The question was at which biaxial strain in the (0001) plane the mean nearest-neighbour distance of GaInS3 (R3c) reaches 2.424 Å, within 0.001 Å. We answered it with PET-OMAD-S calculations in UPET. Calculations could be set up at -0.8, 0, +0.8 and +1.6 % and at no other settings.

We started at 0 %, which gave 2.415 Å. Because stretching a crystal usually moves its atoms apart and the last result was too low, the next setting followed directly: +1.6 %. Its run gave 2.434 Å. Following a straight line through the last two points, the target should be reached near +0.76 %. We used +0.8 %, the nearest available setting, and obtained 2.424 Å. The value was within the tolerance, so we stopped after three runs.